Which of the 12 crystals of space group P4/nmm has a density of 6.8 g/cm³, within 0.4 g/cm³, is found by calculating candidates in turn with PET-MAD-S 1.6 in UPET. The following table lists the mean atomic mass of the candidates, which is known beforehand.

| candidate | mean atomic mass (u) |
|---|---|
| Be2Ge2Pb | 74 |
| TiNbN2 | 42 |
| Cu2As | 67 |
| SrSnP | 79 |
| CuW | 124 |
| BaCdSbF | 98 |
| TiCu | 56 |
| TaRuN | 99 |
| TaPdGe | 120 |
| VN | 32 |
| Ag2BrCl | 83 |
| MgCuP | 40 |

The choice is guided by earlier results for crystals of space group P4/nmm: in these, a higher mean atomic mass mostly comes with a higher density.

First candidate: CuW, with 14.6 g/cm³. The value is above the target. The next candidate, TiCu, has a lower mean atomic mass of 56 u and yields 6.5 g/cm³. This is the crystal that was looked for. The search took two runs.